## Identification of a crystal with a given ionisation energy from among films that contain oxygen

From 13 films that contain oxygen, a crystal is to be identified whose ionisation energy is 8.1 eV, within 0.1 eV. The ionisation energy is obtained one candidate at a time from PBE+D3(BJ) calculations in GPAW. Before these calculations, the structures were relaxed with PBEsol.

For each candidate, the band gap has already been calculated. The values are as follows.

<table>
<tr><th>candidate</th><th>crystal structure</th><th>film</th><th>band gap (eV)</th></tr>
<tr><td>Mg4ZnO5(100)</td><td>–</td><td>13 Å, Mg at the surface</td><td>0.222</td></tr>
<tr><td>Li3AlGa2O6(010)</td><td>C2/m</td><td>8.6 Å</td><td>2.697</td></tr>
<tr><td>Se2C5O8(0001)</td><td>–</td><td>8 Å, Se at the surface</td><td>1.508</td></tr>
<tr><td>SnO2(100)</td><td>rutile</td><td>4.8 Å</td><td>1.817</td></tr>
<tr><td>ZnBeO2(110)</td><td>I-42d</td><td>9.0 Å</td><td>2.779</td></tr>
<tr><td>Si2SeO3(0001)</td><td>–</td><td>7 Å, Se at the surface</td><td>2.403</td></tr>
<tr><td>Al2O3(0001)</td><td>R-3c</td><td>8.7 Å</td><td>4.865</td></tr>
<tr><td>MgPbO2(100)</td><td>P4/nmm</td><td>8.0 Å</td><td>1.791</td></tr>
<tr><td>MgSnO2(010)</td><td>P2_1/m</td><td>5.3 Å</td><td>1.518</td></tr>
<tr><td>SiO2(0001)</td><td>–</td><td>7 Å, O at the surface</td><td>3.701</td></tr>
<tr><td>Mg4CdO5(10-10)</td><td>–</td><td>14 Å, Cd at the surface</td><td>1.528</td></tr>
<tr><td>AlGaO3(11-20)</td><td>R3c</td><td>7.3 Å</td><td>2.310</td></tr>
<tr><td>SiGeO4(100)</td><td>Cmmm</td><td>6.1 Å</td><td>3.136</td></tr>
</table>

The choice is guided by earlier results for films that contain oxygen: where the band gap is larger, the ionisation energy is mostly higher as well.

The first crystal calculated is Mg4CdO5(10-10), with a result of 5.4 eV.

The result lies below the target. The next choice is therefore SiO2(0001), whose band gap of 3.701 eV is larger. Its result is 8.5 eV.

The last two results suggest, by a linear estimate, a band gap of about 3.421 eV. SiGeO4(100) is closest among those left, at 3.136 eV. It yields 8.1 eV.

The result matches the target of 8.1 eV within the tolerance, so this crystal is the one looked for, found after three runs.